## Search of crystals of space group P6_3/mmc that contain boron for a specified value of density

Calculations with PBEsol in GPAW are carried out on 12 crystals of space group P6_3/mmc that contain boron, one at a time, to find one with a density of 11.825 g/cm³, within 0.300 g/cm³. Each candidate is listed below together with its mean atomic mass, which is already known.

| candidate | mean atomic mass (u) |
|---|---|
| Rh5B4 | 62.0 |
| InGeB | 66.1 |
| Ru2B3 | 46.9 |
| ReB2 | 69.3 |
| CuSiB | 34.1 |
| InSiB | 51.2 |
| OsB2 | 70.6 |
| AuSiB | 78.6 |
| AgSiB | 48.9 |
| Ti2AlB | 33.4 |
| AgSnB | 79.1 |
| TaB2 | 67.5 |

Among crystals of space group P6_3/mmc that contain boron, a higher mean atomic mass has mostly been found together with a higher density in earlier results, and the search is directed accordingly.

1. Starting with CuSiB, the result obtained is 4.839 g/cm³.
2. The value lies below the target. The search therefore moves to ReB2, whose mean atomic mass of 69.3 u is higher, and obtains 12.794 g/cm³.
3. On a linear estimate from the last two results, the target corresponds to a mean atomic mass of about 65.0 u. The candidate nearest to this is InGeB, at 66.1 u, and the calculation gives 5.999 g/cm³.
4. A straight line through the last two results places the target at a mean atomic mass of about 68.8 u. Of the remaining candidates, TaB2 comes closest, at 67.5 u, and gives 11.617 g/cm³.

This is the crystal that was sought, and the search concludes here.